This section determines which biaxial strain in the (001) plane brings the mean nearest-neighbour distance of BaSr3Pb4 (Cm) to 3.341 Å within 0.002 Å, using PET-MAD-S 1.6 in UPET. Calculations are available only at -1, -0.5, 0, +0.5 and +1 %.

A first calculation at -1 % yields 3.311 Å. It is known that stretching a crystal usually moves its atoms apart. Given a result that is too low, the search continued with -0.5 %, which gave 3.321 Å. A straight line through the last two runs reaches the target at about +0.50 %. The nearest available setting is +0.5 %, which gives 3.335 Å. From a linear estimate through the last two points, the target lies at about +0.93 %. The next run therefore uses +1 % and gives 3.342 Å. This meets the target 3.341 Å within the tolerance, and no further run is needed.